The aim here is to find the biaxial strain in the (001) plane that gives ZrO2 (P4_2/mnm) a volume per atom of 12.58 Å³, within 0.02 Å³. I ran the calculations with PBE in GPAW. The settings are limited to -2.25, -1.5, -0.75 and 0 %, so any run has to use one of them.

The first run, at 0 %, gave 12.98 Å³. The value so far is too high. Since stretching a crystal usually gives it more volume, I moved to -1.5 %, which gave 12.71 Å³. The last two runs put the target at about -2.22 % on a straight line. At -2.25 %, the nearest available setting, I got 12.59 Å³. Since this lies within the tolerance, no further runs were needed. The search took three runs in total.